We look for the biaxial strain in the (001) plane that brings the density of MoSiGe (I4mm) to 7.421 g/cm³ within 0.030 g/cm³, using PET-MAD-S 1.6 in UPET. Runs are possible at -2, -1, 0, +1 and +2 %, and at no other setting.

We begin with +1 %. The result is 7.578 g/cm³. We know that stretching a crystal usually lowers its density. With the current value too high, this points to +2 %, which yields 7.441 g/cm³. With this run the target 7.421 g/cm³ is met within the tolerance. The search is complete after two runs.